The question is which of 12 crystals that contain aluminium has a longitudinal speed of sound of 3.4 km/s, within 0.1 km/s. I calculate the longitudinal speed of sound for one candidate at a time with MACE-MPA-0+D3(BJ) in MACE.

For each candidate the volume per atom is available from earlier calculations and is listed here.

\begin{tabular}{lr}
\hline
candidate & volume per atom (Å³) \\
\hline
Al2AsPO8 (I-4) & 15.918 \\
AlInSe3 (R32) & 22.753 \\
Al2Ga3InAs6 (C222) & 23.758 \\
CaAl2Ga2O7 (P-1) & 13.140 \\
AlTlSb2 (P-4m2) & 32.562 \\
Y2AlIn2N5 (R-3m) & 12.462 \\
AlGaPN (P3m1) & 15.299 \\
ScAlBi2O6 (R3) & 12.505 \\
Al4GaSb4P (R3m) & 26.859 \\
AlGaCu2Te2Se2 (C2) & 24.228 \\
Al5In3O12 (P1) & 9.625 \\
Al2GaInSe6 (R3) & 21.600 \\
\hline
\end{tabular}

Among crystals that contain aluminium, a larger volume per atom has mostly gone with a lower longitudinal speed of sound in earlier results. I let this guide my choice.

For the first candidate, Al5In3O12, the result is 7.7 km/s. The last value is too high. I continue with AlTlSb2, whose volume per atom of 32.562 Å³ is larger, and get 3.5 km/s. With this crystal the target is met, and I end the search after two runs.